A crystal with a chosen bulk modulus from among crystals of space group Pmn2_1

Using MACE with MACE-MPA-0+D3(BJ), we calculate the bulk modulus of 9 crystals of space group Pmn2_1, one at a time, until one reaches 54 GPa within 6 GPa.

We start from the formation energy of the candidates, as found in earlier calculations.

```
candidate,formation energy (eV/atom)
GaAlP2,-0.486
HfSnO4,-2.838
GaAlSb2,-0.102
LiGaS2,-1.045
ScAlN2,-1.635
GaAlN2,-1.091
Sb2SeSI2,-0.533
In2TeSe,-0.383
ScInO3,-2.610
```

Since earlier results for crystals of space group Pmn2_1 mostly pair a higher formation energy with a lower bulk modulus, we choose candidates accordingly. Starting with ScInO3, we obtain a bulk modulus of 158 GPa. The result is above the target. Next is GaAlN2, with a higher formation energy of -1.091 eV/atom, giving 182 GPa. Against expectation, GaAlN2 moved the result away from the target. The formation energy is clearly only part of the picture, and we continue. To bring the value down, the search moves to a higher formation energy and takes GaAlSb2 (-0.102 eV/atom), which gives 58 GPa. This is the crystal we were after, which completes the search.